Here the search runs over 15 crystals that contain germanium. The aim is a minimum direct gap of 0.70 eV, within 0.08 eV, and each candidate is calculated separately with PBEsol in Quantum ESPRESSO 7.5. The crystal structures had been relaxed beforehand with another method, rev-vdW-DF2.

The mean atomic mass is already known for all candidates. It is listed in the following table.

```
candidate,structure,mean atomic mass (u)
GeSn3O4,Cm,62
GeBi2Te4,R-3m,143
GeSn7O8,Cm,64
GeS,Pnma,52
Sc2Ge2Se5,P-3m1,70
Sc2Ge2O5,P-3m1,35
Ti2GePbO6,P4mm,47
WSiGe2O8,P3,40
GeSn3S4,Cm,70
Sc2Ge2S5,P-3m1,44
GeSnO2,P4/nmm,56
ScGe2SbTe5,P3m1,106
ScGe2SbSe5,P3m1,79
GaGe2SbS5,P3m1,55
GeSnO2,Pma2,56
```

For crystals that contain germanium, previous results indicate that the mean atomic mass and the minimum direct gap tend to move in opposite directions, those with a higher mean atomic mass mostly having a smaller minimum direct gap. We use this to pick candidates.

For GeSn3O4, the first candidate, the calculation gives a minimum direct gap of 1.61 eV. Since the value is too high, the next candidate is ScGe2SbTe5, with a higher mean atomic mass of 106 u. Its result is 0.40 eV. The value falls short, so we pick ScGe2SbSe5, whose mean atomic mass is lower at 79 u. It yields 0.63 eV. Its result lies within the tolerance of the target, so this is the crystal sought, found after three runs.